Control of the change in volume per atom of Mo3Ge (Pm-3n) by pressure

We determine, with r2SCAN in GPAW, the pressure at which Mo3Ge (Pm-3n) attains a change in volume per atom of -1.9 % to within 0.1 %. Calculations are available only at 1.5, 3, 4.5 and 6 GPa.

We begin at 6 GPa and obtain -2.3 %.

The first run, at an extreme setting, gave a value too low, so only settings on one side remain. 4.5 GPa is next and gives -1.7 %. No setting meets the target of -1.9 %. It lies between the results for the neighbours 4.5 GPa and 6 GPa, both outside tolerance. 4.5 GPa comes closest, at -1.7 %, and a straight line between the two gives about 5.0 GPa.